It was to be found at which biaxial strain in the (11-20) plane the density of ZrMo3C2N2 (P-3m1) comes to 8.26 g/cm³, within 0.02 g/cm³. For this, calculations were run with PBEsol in VASP 6.6.1. Runs can only be carried out at the following settings: 0, +1, +2 and +3 %.

At 0 %, the first run gave 8.36 g/cm³. The run so far gave a value that is too high, and stretching a crystal usually lowers its density. This points towards +1 %, which was run next and gave 8.26 g/cm³. With this result the target of 8.26 g/cm³ is reached within the tolerance, and the search was ended after two runs.